### Screening crystals of space group P3m1 that contain nitrogen for a target band gap

Of 11 crystals of space group P3m1 that contain nitrogen, which reaches a band gap of 1.35 eV (tolerance 0.05 eV)? Each candidate is calculated in turn with WC in GPAW. The structures used here were first relaxed with PBE.

The table gives the known mean atomic mass of each candidate.

\begin{tabular}{lr}
\hline
candidate & mean atomic mass (u) \\
\hline
Ga2PN & 46 \\
Ga2InB3N6 & 31 \\
Nb2CN & 53 \\
ScGa2B3N6 & 25 \\
AlBPN & 21 \\
Y5GaN6 & 50 \\
Al2Ga2AsN3 & 39 \\
GaInSbN & 80 \\
InAlN2 & 42 \\
YScInN3 & 48 \\
ScAlN2 & 25 \\
\hline
\end{tabular}

Earlier results for crystals of space group P3m1 that contain nitrogen show that a higher mean atomic mass mostly goes with a smaller band gap. This guides the choice of the next candidate. First run on InAlN2: 0.27 eV. A lower mean atomic mass should raise the result. Candidate ScGa2B3N6 (25 u) gives 1.33 eV. That matches the target within tolerance. The search ends with this crystal.